### Determination of the strain along [001] under uniaxial stress that gives Mg7PbTe2Se6 (Amm2) a specified uniaxial stress

Calculations with PET-MAD-S 1.6 in UPET are used to find the strain along [001] under uniaxial stress that brings the uniaxial stress of Mg7PbTe2Se6 (Amm2) to 0.49 GPa within 0.06 GPa. Only the following settings can be evaluated: -2.4, -1.2, +1.2 and +2.4 %.

At +2.4 %, the initial run gives 0.62 GPa.

With the result too high, the next setting is chosen on the side indicated by physics: more stretching needs more tensile stress. The run at +1.2 % returns 0.31 GPa.

No setting is found. The target of 0.49 GPa falls between the results of +1.2 % and +2.4 %, which are adjacent settings, and neither is within the tolerance. The result for +2.4 %, 0.62 GPa, is the closer of the two. Linear interpolation gives about +1.9 % as the setting that would meet the target.